At which biaxial strain in the (0001) plane does the volume per atom of SiGeO4 (P6_3) come to 17.17 Å³, within 0.02 Å³? I settle this with MACE-MPA-0 calculations in MACE 0.3.16. The set of settings I can compute is fixed to -1.5, -1, -0.5 and 0 %, and no other setting can be checked.

I begin with a run at −0.5 % and obtain 17.03 Å³. So far the value is too low. It is known that stretching a crystal usually gives it more volume. I therefore choose 0 % as the next setting and obtain 17.18 Å³.

With this the target is met, and I close the search after two runs. Interpolating between the runs, I would expect exactly 17.17 Å³ at about −0.033 %.